We look for a crystal among 12 sheets that contain platinum whose band gap is 0.405 eV, to within 0.070 eV. Each candidate is calculated separately with optB88-vdW, using CP2K. Previous calculations provide the mean nearest-neighbour distance of all candidates, and we summarise them in the table that follows.

```
candidate	form	mean nearest-neighbour distance (Å)
NbPtSnSe4S2	single layer	2.543
NbPtSnSe5S	single layer	2.563
Pt4TeSe3S4	single layer	2.489
PtSnSe4	3 layers	2.596
PtTeS	single layer	2.560
PtS2	single layer	2.411
NbPtSnSe6	single layer	2.599
Pt2TeSeS2	single layer	2.509
PtO2	single layer	2.057
Zr2PtSnS8	2 layers	2.480
NbPtSnSe2S4	single layer	2.513
NbPtSnS6	single layer	2.457
```

Earlier results for sheets that contain platinum show that those with a larger mean nearest-neighbour distance mostly have a smaller band gap. This guides the choice of the next candidate.

Run 1: NbPtSnSe2S4, which gives 0.000 eV. The result is below the target. We therefore choose a candidate with a smaller mean nearest-neighbour distance, namely PtS2 (2.411 Å), and obtain 1.774 eV. Joining the two latest results by a straight line, we expect the target near a mean nearest-neighbour distance of 2.490 Å. We take Pt4TeSe3S4, whose mean nearest-neighbour distance of 2.489 Å is nearest, and obtain 1.271 eV. Since we are above the target, we move to a larger mean nearest-neighbour distance. Pt2TeSeS2, at 2.509 Å, gives 1.104 eV. Here the search is closed with a negative result. The wanted crystal, aimed at 0.405 eV, should have a mean nearest-neighbour distance from 2.509 Å to 2.513 Å, judging by the guiding rule and the data at hand. No untried candidate has a mean nearest-neighbour distance there. Of all four runs, the one closest to the goal gave 0.000 eV for NbPtSnSe2S4.